# Dependence of the mean nearest-neighbour distance of GaTlTeSe (P3m1) on biaxial strain in the (0001) plane

We sought the biaxial strain in the (0001) plane at which the mean nearest-neighbour distance of GaTlTeSe (P3m1) reaches 2.657 Å within 0.001 Å, using PBE+D3(BJ) calculations in GPAW 26.7.0. Calculations are available only at the following settings: -3.6, -2.4, -1.2 and 0 %.

The first run, at 0 %, gives 2.663 Å.

It is known that stretching a crystal usually moves its atoms apart. As the value so far was too high, the search moved to −2.4 %, where the result was 2.650 Å.

The straight line through the last two points meets the target at roughly −1.1 %. We therefore ran −1.2 %, the nearest available setting, and obtained 2.657 Å.

The tolerance is thus satisfied, and the search terminates after three runs.